# Locating the share of In replaced by Al at which InN (wurtzite) reaches the wanted mean nearest-neighbour distance

At which share of In replaced by Al does the mean nearest-neighbour distance of InN (wurtzite) come to 1.9009 Å, within 0.0050 Å? We answer this with PET-OMat-S runs in UPET. The only settings we can calculate are 0, 37.5, 62.5, 87.5 and 100 %.

At 62.5 % the calculation returns 1.9506 Å.

That is too high, and one run does not show which way to go. A second run at 0 % gives 2.1844 Å.

Drawing a straight line through the last two points puts the target near 76 %. At 87.5 %, the nearest option, we obtain 1.9147 Å.

The value moves toward the target but does not reach it, so we go further to 100 %: 1.9019 Å.

This meets the target of 1.9009 Å, so no further runs are needed.